This search asks which of 12 crystals of space group I4_1/a reaches a minimum direct gap of 0.965 eV, within 0.200 eV. The minimum direct gap is computed for a single candidate at each step, with PBEsol in VASP.

Here is the mean nearest-neighbour distance of each candidate, as found in earlier calculations.

| candidate | mean nearest-neighbour distance (Å) |
|---|---|
| CaWS4 | 2.318 |
| KIO4 | 1.952 |
| BiAsS4 | 2.314 |
| CaMoO4 | 1.887 |
| BaWO4 | 1.948 |
| ZrGeO4 | 1.840 |
| ZrHfSe4 | 2.610 |
| CaWSe4 | 2.444 |
| LaAsO4 | 1.846 |
| ZrSiO4 | 1.740 |
| Li4HN | 1.925 |
| CaSeO4 | 1.794 |

We let earlier results for crystals of space group I4_1/a guide the choice. In those, the ones with a larger mean nearest-neighbour distance mostly have a smaller minimum direct gap.

For CaWSe4, the first candidate, we obtain 0.373 eV. With the result below the target, the next choice is CaWS4, which has a smaller mean nearest-neighbour distance of 2.318 Å. Its result is 0.834 eV. With this result within the tolerance, we have found our crystal after two runs in total.